## How the biaxial strain in the (0001) plane controls the mean nearest-neighbour distance of Al2Ga3N5 (R3m)

We want to know the biaxial strain in the (0001) plane for which the mean nearest-neighbour distance of Al2Ga3N5 (R3m) comes to 1.9264 Å within 0.0009 Å. Calculations with PBEsol, carried out in VASP, will tell us. You are limited to the settings -0.75, 0, +0.75 and +1.5 %, and no runs can be made at values in between.

The first calculation, at 0 %, yields 1.9159 Å. Our current result is too low, and we know that stretching a crystal usually moves its atoms apart. This tells us which side of the range to search, and the next run, with +0.75 %, gives 1.9222 Å. A straight line through the last two runs reaches the target at about +1.25 %. The nearest available setting is +1.5 %, and it gives 1.9268 Å. The result is within the accepted tolerance, so we can stop.